This search determined the share of Na replaced by Li at which the Poisson's ratio of NaScNCl (R3m) equalled 0.2161 within 0.0008, using PET-MAD-S 1.6 in UPET. Only the settings 0, 33.3, 66.7 and 100 % were open to calculation.

The first run, at 100 %, gave 0.2489. At the outermost setting, the first run had returned a value above the target. The search continued on the one remaining side with 66.7 %, which gave 0.2409. The last step had gone the right way but not far enough, so the next run was made further on, at 0 %. It gave 0.2135. The results at 0 % and 66.7 % fell on either side of the target, so 33.3 %, between them, was chosen next. The result was 0.2175. 0 % and 33.3 % were neighbouring settings, and the target of 0.2161 lay between their results, but neither result was within the tolerance. The closer one came from 33.3 %, with 0.2175. A straight line between the two results reached 0.2161 at about 22 %.